At which biaxial strain in the (11-20) plane does the band gap of KNbO3 (R3m) reach 2.98 eV, within 0.02 eV? We answer this with MGGAC calculations in VASP. All structures had been relaxed with r2SCAN before these calculations. Runs can be performed at -2, -1, 0, +1 and +2 %, but not at any intermediate setting.

A first run at 0 % gives 2.89 eV. This is too low, and one run does not show which way to go, so we try −1 %, which gives 2.73 eV. A linear estimate from the last two results points to about +0.6 %, so we run at +1 % and obtain 2.93 eV. We moved in the right direction but fell short, and try +2 % next. It gives 2.97 eV. The result falls within the tolerance, and no further runs are needed.